### Tuning the lattice parameter a of TiC (rock salt) through the pressure

My goal was a lattice parameter a of 4.2788 Å for TiC (rock salt), within 0.0030 Å, by adjusting the pressure. I did the calculations in GPAW at the PBEsol level. Runs are possible only at 0, 2.5, 5 and 10 GPa.

The first calculation was at 10 GPa. It came out at 4.2481 Å.

The value so far was too low. Since pressure usually shortens the lattice parameters, I knew which side to go to, and the next run at 5 GPa gave 4.2718 Å.

The last two runs, joined by a straight line, point to about 3.5 GPa. I went with 2.5 GPa, the closest I could do, which gave 4.2844 Å.

I could not find a setting within the tolerance. The target, 4.2788 Å, lies between what I got for 2.5 GPa and for 5 GPa, which are next to each other in the list. 2.5 GPa is closer, with 4.2844 Å, and linear interpolation suggests the target would be reached near 3.6 GPa.